**Search of crystals that contain palladium for a given bulk modulus**

Among 10 crystals that contain palladium, one with a bulk modulus of 192.8 GPa, within 6.0 GPa, is sought. Candidates are calculated one at a time with PBEsol in VASP 6.6.1.

Earlier calculations provide the formation energy of every candidate, listed below.

```
candidate   structure  formation energy (eV/atom)
NiPd           P4/mmm                       0.037
CsKPdF6         F-43m                      -2.140
CuPdSn2         P-3m1                      -0.312
Hf2CoPd       Heusler                      -0.476
MnFeNiPd         P4mm                       0.015
Sr2PdSe3         Immm                      -1.369
ScPdSi           Pnma                      -1.040
LiMgCdPd        F-43m                      -0.453
PdPtSi2        Pmn2_1                      -0.693
TaPd3      Cu3Au type                      -0.338
```

For crystals that contain palladium, earlier results link a higher formation energy mostly to a higher bulk modulus. The search uses this to choose candidates.

1. Starting with Sr2PdSe3 gives 50.0 GPa.
2. The result is too low, so MnFeNiPd follows, with a higher formation energy of 0.015 eV/atom. It yields 177.3 GPa.
3. Since the value is too low, the search moves to a higher formation energy: NiPd (0.037 eV/atom), giving 209.1 GPa.

Search ended without a match after three runs. From the results and the search rule, the wanted crystal should have a formation energy between 0.015 eV/atom and 0.037 eV/atom, but no untried candidate falls in that range. Closest result: MnFeNiPd, at 177.3 GPa.